# Search over the biaxial strain in the (0001) plane for a target mean nearest-neighbour distance in SiC (P6_3mc)

Objective: the biaxial strain in the (0001) plane at which SiC (P6_3mc) has a mean nearest-neighbour distance of 1.894 Å, to within 0.001 Å. Method: PBE as implemented in VASP 6.6.1. Calculations are available only at the following settings: 0, +1.5, +3 and +4.5 %.

Starting at +3 %, the calculation returns 1.907 Å. The current value is too high. Since stretching a crystal usually moves its atoms apart, the next run uses 0 % and gives 1.894 Å. This lies within the tolerance, and the search ends.